Which of 11 crystals of space group Amm2 has a mean nearest-neighbour distance of 1.73 Å, within 0.03 Å? The mean nearest-neighbour distance was calculated with MACE-MPA-0 in MACE 0.3.16, one candidate at a time. We already know the mean atomic mass for all candidates, as shown below.

```
candidate    mean atomic mass (u)
Ti3Al4Mo3                    53.9
ZrSn2Pb3O9                   72.9
La2YAlO6                     49.0
TiSnPb2O6                    67.7
Al2Ga2PN3                    33.3
Al2B2PN3                     18.6
AlGa3SbAs3                   72.8
TlSn2SbO6                    66.0
Cu6SbAsSe8                   75.6
BeSiCO                       16.3
Cd2Ag2AsPO8                  48.2
```

Among crystals of space group Amm2, a higher mean atomic mass has mostly gone with a larger mean nearest-neighbour distance in earlier results, and the search uses this.

First in line is Al2B2PN3. Its mean nearest-neighbour distance is 1.77 Å.

Above the target, so the search turns to a lower mean atomic mass. For BeSiCO, with a mean atomic mass of 16.3 u, the result is 1.75 Å.

So this is the crystal we were after, and no further candidates need checking.